This memo reports a search for the share of Ca replaced by Sr at which CaS (rock salt) has a bulk modulus of 54.95 GPa, to within 0.40 GPa. All runs use PBEsol in VASP. Runs are available only at 0, 25, 50, 75 and 100 %.

Run 1 was made at 25 % and gave 59.09 GPa. Too high. With only one point the direction is unclear, so 75 % was tried next, giving 55.14 GPa. That is within tolerance of the target, so the search stops here.